Finding the thickness of a hydrogen-capped film with (110) faces that gives SiGe (zinc blende) a chosen ionisation energy

Calculations with WC in Quantum ESPRESSO 7.5 determine the thickness of a hydrogen-capped film with (110) faces that brings the ionisation energy of SiGe (zinc blende) to 4.521 eV within 0.010 eV. Structures were relaxed beforehand with PBE. Of all settings, only 6, 7.9, 9.9 and 11.9 Å can be used for runs.

Run 1 at 11.9 Å: 4.487 eV.

9.9 Å is tried next, as the first run, made at the outermost setting, came out too low and left settings on one side only. Result: 4.528 eV.

That matches 4.521 eV within tolerance, and the search stops here, after two runs.